The question for Ni2PtIrSi4 (Pm) is at which biaxial strain in the (100) plane its mean nearest-neighbour distance reaches 2.323 Å, within 0.002 Å. We answer it with PBEsol calculations in VASP. We can run the calculations at -2.4, -1.2, 0, +1.2 and +2.4 % and at no other settings.

Our first run is at +1.2 %. It comes out at 2.345 Å. So far the result is too high. We know that stretching a crystal usually moves its atoms apart, so that points to 0 % as the next setting. It gives 2.335 Å. The straight line through the two most recent runs hits the target around −1.4 %. At −1.2 %, the nearest available setting, we get 2.324 Å. That is inside the tolerance, so the search stops here after three runs.